Among 12 crystals that contain scandium, one with a density of 4.18 g/cm³ (tolerance 0.10 g/cm³) is sought. Candidates are calculated one by one using MACE-MPA-0 in MACE 0.3.16.

The known mean atomic mass of each candidate is listed below.

| candidate | mean atomic mass (u) |
|---|---|
| ScAl3N4 (P-43m) | 23 |
| Sc2CO (P-6m2) | 29 |
| ScAlO3 (P4/mbm) | 24 |
| Y5ScAs3Te3 (Cm) | 91 |
| Sc2CN (P4/mmm) | 29 |
| ScAgS2 (R3m) | 54 |
| MgSc2Ga2CdO8 (Pm) | 35 |
| Y3ScIn2N6 (Pmmm) | 52 |
| ScIr6AsP3 (P-6) | 124 |
| Sc2CuO4 (I4/mmm) | 31 |
| ScAlGa2N4 (P-42m) | 33 |
| Sc3RhC4 (Immm) | 36 |

For crystals that contain scandium, earlier results link a higher mean atomic mass to a mostly higher density. The next candidate is chosen on that basis.

1. The search begins with Y5ScAs3Te3, for which the result is 5.75 g/cm³.
2. The result is too high. ScAgS2, with a lower mean atomic mass (54 u), follows and gives 4.21 g/cm³.

The search ends here with this crystal. Total: two runs.